## Which of the films with (11-20) faces that contain palladium reaches the wanted surface energy?

Among 10 films with (11-20) faces that contain palladium, we look for a surface energy of 2.0 J/m² within 0.1 J/m², running EAM calculations in LAMMPS 22 Jul 2025 for one candidate at a time. The table shows the mean nearest-neighbour distance of every candidate, taken from earlier calculations.

| candidate | crystal structure | film | mean nearest-neighbour distance (Å) |
|---|---|---|---|
| Co2NiPd(11-20) | R-3m | 6.4 Å | 2.4763 |
| PdPt(11-20) | R-3m | 8.4 Å | 2.6458 |
| NiPd(11-20) | WC type | 9.3 Å | 2.5420 |
| AgAu2Pd(11-20) | P-6m2 | 5.8 Å | 2.6978 |
| FePd(11-20) | R-3m | 5.4 Å | 2.5585 |
| CoNiPd(11-20) | P3m1 | 3.9 Å | 2.4735 |
| Ag3Pd(11-20) | P-6m2 | 8.5 Å | 2.7428 |
| AuPd(11-20) | R-3m | 8.5 Å | 2.7009 |
| Ni2Pd(11-20) | P-3m1 | 5.2 Å | 2.4870 |
| Ag2Pd7(11-20) | P-31m | 9.6 Å | 2.6831 |

The search relies on earlier results for films with (11-20) faces that contain palladium, in which a larger mean nearest-neighbour distance mostly comes with a lower surface energy.

For Ag3Pd(11-20), the first candidate, we get 1.2 J/m².

The result is too low, so we move to a crystal with a smaller mean nearest-neighbour distance: CoNiPd(11-20), with 2.4735 Å. It gives 1.9 J/m².

With this result the crystal matches 2.0 J/m², and the search stops after two runs.